We want to find the strain along [001] under uniaxial stress at which the band gap of BaZrN2 (P4/nmm) reaches 0.895 eV, within 0.005 eV. To answer this, we run PBEsol calculations in SIESTA. Only the following settings can be computed: -1.5, 0, +1.5 and +3 %.

At -1.5 %, the first calculation yields 0.831 eV.

Since the first run sat at an extreme setting and gave too low a value, only one direction is left to search. The next run used 0 %. It gave 0.864 eV.

By a linear estimate through the last two runs, the target lies near +1.4 %. The run at +1.5 %, the nearest available setting, gives 0.897 eV.

The result is within the tolerance of the target value, so no further runs are needed. In total the search took three runs.